Our question: at what biaxial strain in the (100) plane does the maximum atomic spin moment of MnCdCoSi (P4mm) reach 2.479 μB, within 0.008 μB? We answer it with PBEsol calculations in VASP 6.6.1. Runs are possible at 0, +1.2, +2.4 and +3.6 %, and at no other setting.

Run one, at 0 %, gives 2.430 μB. We started at the extreme setting. The value was too low. So we can only move in one direction, and +2.4 % comes next. It gives 2.536 μB. From a straight line through the last two results, we expect the target near +1.1 %. The nearest setting on offer is +1.2 %. There we get 2.482 μB. The result lies within the tolerance. The search is over after three runs.